Finding the strain along [001] under uniaxial stress at which PdIr2 (I4/mmm) reaches a set density of states near the Fermi level

The aim is the strain along [001] under uniaxial stress at which the density of states near the Fermi level of PdIr2 (I4/mmm) comes to 1.29 states/eV per atom, within 0.01 states/eV per atom. The runs use RPBE in GPAW. Structures come from a prior relaxation with PBE. Only the settings -4.5, -3, -1.5 and 0 % can be computed.

At 0 %, the first run yields 1.33 states/eV per atom. An extreme setting was tried first and returned a value above the target. The search continues on the one side left, with -1.5 %, which gives 1.29 states/eV per atom. This is within the tolerance, so the search ends.